**Tuning the density of ZnF2 (rutile) by biaxial strain in the (001) plane**

For ZnF2 (rutile), the biaxial strain in the (001) plane giving a density of 4.76 g/cm³, within 0.01 g/cm³, is located through PET-OMAD-S calculations in UPET. Only the following settings are available for runs: 0, +1, +2 and +3 %.

Run 1 is at 0 %: 4.92 g/cm³. Stretching a crystal usually lowers its density. As the value is too high, +1 % is the next setting to try. It gives 4.87 g/cm³. The last two runs, joined by a straight line, meet the target at roughly +3.2 %. The next run is at +3 %: 4.76 g/cm³. With this result inside the tolerance, the search ends. It took three runs.